# Search for a target effective electron mass in a set of crystals of space group Pm

This brief records a search among 10 crystals of space group Pm for an effective electron mass of 0.367 mₑ (tolerance 0.020 mₑ). Each candidate is calculated in turn with the unnamed plane-wave code at the PBE+D3(BJ) level. For each candidate, the band gap has already been calculated. These values are as follows.

| candidate | band gap (eV) |
|---|---|
| In8Se5S3 | 0.52 |
| As2SeSBrCl | 1.24 |
| Zr4Se3S5 | 0.39 |
| GaIn3Se2S2 | 0.54 |
| GaIn3Se4 | 0.31 |
| Ir2Br3Cl3 | 1.19 |
| ZrPtSe2S2 | 0.34 |
| As4Se2S2Br3Cl | 1.17 |
| In4Se3S | 0.42 |
| In4TeSe2S | 0.32 |

Earlier results for crystals of space group Pm show that those with a larger band gap mostly also have a larger effective electron mass. This relation guides the choice of the next candidate. The first result, for In8Se5S3, is 0.098 mₑ. The result is too low, so a crystal with a larger band gap is taken next: GaIn3Se2S2, with a band gap of 0.54 eV. It gives 0.118 mₑ. Being too low, the last result points to a larger band gap. As4Se2S2Br3Cl, with 1.17 eV, is calculated next and gives 0.348 mₑ. This candidate satisfies the target within the tolerance, which completes the search after three runs.